We seek the biaxial strain in the (0001) plane at which Mg2PBr (P3m1) has a mean nearest-neighbour distance of 2.5700 Å (tolerance 0.0020 Å). The mean nearest-neighbour distance is calculated with PBE, using VASP 6.6.1. The available settings are -3.6, -2.4, -1.2 and 0 %. Runs cannot be performed anywhere else.

We start at 0 % and obtain 2.5846 Å. The value so far is too high. Since stretching a crystal usually moves its atoms apart, the next setting to try is -2.4 %, which gives 2.5582 Å.

A straight line through the two latest results meets the target near -1.3 %, so the next run is at -1.2 %: 2.5713 Å. This falls within the tolerance, which ends the search.